**Finding the strain along [100] under uniaxial stress at which LaBrCl2 (Pm) has the desired band gap**

The aim is to find the strain along [100] under uniaxial stress at which the band gap of LaBrCl2 (Pm) comes to 3.593 eV, within 0.005 eV. Calculations with PBEsol in VASP 6.6.1 are used for this. Only the settings -3, -1.5, 0, +1.5 and +3 % are available for runs.

Starting at 0 %, the result is 3.656 eV. The value is too high, but a single run does not indicate the direction. A second run at −3 % gives 3.691 eV. The direction was wrong, and so the next run is made at +1.5 %. It yields 3.623 eV. The last two runs, joined by a straight line, point to about +3.5 %. At +3 %, the nearest setting available, the result is 3.590 eV. The result lies within the tolerance of the target value, so the search is complete after four runs.